The aim is to find the pressure at which Ba2Ag2SeC (P-6m2) has a density of 6.81 g/cm³, within 0.01 g/cm³. The density is calculated with PBEsol in VASP. Calculations are available only at 0, 0.5, 1 and 1.5 GPa.

At 0 GPa, the first run yields 6.61 g/cm³. So far the value is too low. The next setting, 1 GPa, is chosen on the side indicated by the fact that pressure raises the density, and it gives 6.74 g/cm³. The last two runs, joined by a straight line, point to about 1.54 GPa. At 1.5 GPa, the nearest available setting, the result is 6.80 g/cm³. The target value 6.81 g/cm³ is reached within the tolerance, which ends the search.